Tuning the volume per atom of In2TeC (R3m) by biaxial strain in the (0001) plane

This section reports on a search for the biaxial strain in the (0001) plane at which In2TeC (R3m) attains a volume per atom of 24.58 Å³, with a tolerance of 0.03 Å³. All runs use PBEsol in VASP. The available settings are limited to 0, +0.5, +1 and +1.5 %, and calculations at intermediate values are not possible.

The initial run was made at 0 % and produced 24.38 Å³. The value obtained so far is too low. Since stretching a crystal usually gives it more volume, the next run was made at +1 %, which gives 24.75 Å³. A straight line through the last two runs reaches the target at about +0.54 %. The nearest available setting is +0.5 %, which gave 24.57 Å³. This value agrees with the target of 24.58 Å³ within the tolerance, and the search ends here.